Exercise: which of 10 crystals that contain nickel has a density of states near the Fermi level of 0.19 states/eV per atom, within 0.03 states/eV per atom? The density of states near the Fermi level is calculated one candidate at a time with PW91 in SIESTA 5.4.2. These calculations start from structures relaxed with PBE.

Known values of the mean atomic mass for the candidates are as follows.

<table>
<tr><th>candidate</th><th>structure</th><th>mean atomic mass (u)</th></tr>
<tr><td>Ni3Sn4</td><td>C2/m</td><td>93.0</td></tr>
<tr><td>V6NiSi</td><td>Pm-3</td><td>49.1</td></tr>
<tr><td>CoNi2Si6</td><td>I4/mmm</td><td>38.3</td></tr>
<tr><td>Ni4Si3Ge</td><td>R3</td><td>49.0</td></tr>
<tr><td>Co3NiSi3Ge</td><td>R3</td><td>49.0</td></tr>
<tr><td>NiAg2Ru</td><td>R3m</td><td>93.9</td></tr>
<tr><td>AlNi</td><td>R-3m</td><td>42.8</td></tr>
<tr><td>Ni3Sn</td><td>Fm-3m</td><td>73.7</td></tr>
<tr><td>NiSi</td><td>P2_13</td><td>43.4</td></tr>
<tr><td>Ni2SiGe</td><td>P2_1</td><td>54.5</td></tr>
</table>

Earlier results for crystals that contain nickel show that those with a higher mean atomic mass mostly have a higher density of states near the Fermi level. This guides the choice of the next candidate.

The first candidate is Ni4Si3Ge. Its density of states near the Fermi level comes out as 0.36 states/eV per atom.

The result exceeds the target. We therefore choose AlNi, whose mean atomic mass is lower (42.8 u), and obtain 0.71 states/eV per atom.

The result for AlNi moved away from the target, against the rule of thumb. The mean atomic mass is therefore not the only factor. The search continues. Being too high, the result pointed to a crystal with a lower mean atomic mass. That was CoNi2Si6, at 38.3 u, with a result of 0.17 states/eV per atom.

This crystal is the one sought, and the search ends.